For BeBrCl (Ima2), the strain along [001] under uniaxial stress is varied until the volume per atom comes to 24.32 Å³, within 0.02 Å³. The calculations use PBE+D3(BJ) in VASP. Only the settings -2, -1, 0, +1 and +2 % are available for runs.

At 0 %, the result is 24.43 Å³.

Because stretching a crystal usually gives it more volume, a value that is too high calls for a move toward -1 %. That run gives 24.33 Å³.

That meets the target of 24.32 Å³. Search complete.